# Crystals that contain sulfur: selection by mean nearest-neighbour distance

Among 9 crystals that contain sulfur, one is sought whose mean nearest-neighbour distance equals 2.6904 Å within 0.0100 Å. Each candidate is calculated in turn with LDA in VASP.

For all candidates, the mean atomic mass is available in advance, as shown below.

```
candidate	structure	mean atomic mass (u)
Zn2SeS	R3m	60.45
CdHgS2	R-3m	94.28
Ti2SeS	Pmm2	51.69
Ni6SbS2	I4mm	59.78
FeCu2SnS4	Fmm2	53.74
Na2Hg2CS	P-6m2	81.87
ReMoSe2S2	P-6m2	84.04
Zn8Cd2Te5Se4S	Pm	86.69
Ba2SbPS6	Fm-3m	61.98
```

Earlier results for crystals that contain sulfur indicate that the mean atomic mass and the mean nearest-neighbour distance mostly rise together. Candidates with a higher mean atomic mass are therefore expected to have a larger mean nearest-neighbour distance.

The first calculation is made for Ti2SeS and yields 2.4652 Å.

Because the last result is too low, the search moves to a crystal with a higher mean atomic mass, namely Na2Hg2CS (81.87 u). The result is 2.5808 Å.

Since the result is below the target, a crystal with a higher mean atomic mass is chosen next. This is CdHgS2, whose mean atomic mass is 94.28 u, and its result is 2.6862 Å.

This crystal meets the target of 2.6904 Å within the tolerance, and the search ends after three runs.